The task: find, among 11 crystals of two elements, a crystal whose maximum zone-centre phonon frequency without LO shift equals 219.1 cm⁻¹ to within 20.0 cm⁻¹. PBE calculations in CP2K 2026.2 handle one candidate at a time.

Earlier calculations supply the bulk modulus for all candidates. We list them in the table below.

| candidate | structure | bulk modulus (GPa) |
|---|---|---|
| TiCo | CsCl type | 95 |
| NbAs | NiAs type | 155 |
| SiC | zinc blende | 212 |
| BN | zinc blende | 366 |
| ReGe2 | I4/mmm | 165 |
| ZrN | NiAs type | 249 |
| TiZn | CsCl type | 109 |
| TaN | NiAs type | 338 |
| AgPb | CsCl type | 52 |
| NbAs | I4_1md | 159 |
| SnO2 | rutile | 152 |

Earlier results for crystals of two elements show that those with a higher bulk modulus mostly have a higher maximum zone-centre phonon frequency without LO shift. We use this to guide the choice.

The search begins with NbAs (NiAs type) and obtains 248.1 cm⁻¹. We need a lower bulk modulus and take SnO2, with 152 GPa. It returns 684.1 cm⁻¹. The result for SnO2 moves away from the target, against the rule of thumb, so the bulk modulus is not all that counts. The search continues. We need a lower bulk modulus and take AgPb, with 52 GPa. It returns 71.7 cm⁻¹. A straight line through the last two results places the target at a bulk modulus of about 76 GPa. Among the remaining candidates, TiCo comes nearest, with 95 GPa, and gives 220.0 cm⁻¹. The result satisfies the target 219.1 cm⁻¹, so the search ends here. It takes four runs.